Which biaxial strain in the (001) plane brings the density of Al (fcc) to 2.84 g/cm³? We accept results within 0.01 g/cm³. Each run is done with Quantum ESPRESSO 7.5 at the PBEsol+D3(BJ) level. The list of possible settings is fixed: -1, 0, +1 and +2 %. Runs at other settings are not possible.

The search begins at +2 %, with a result of 2.80 g/cm³.

The last result is too low. The relevant physics is that stretching a crystal usually lowers its density. 0 % lies on the side this suggests. Its result is 2.88 g/cm³.

A linear estimate from the last two points puts the target near +1.0 %. We run +1 %, the closest setting. It gives 2.84 g/cm³.

The result falls within the tolerance. The search is done, with three runs in total.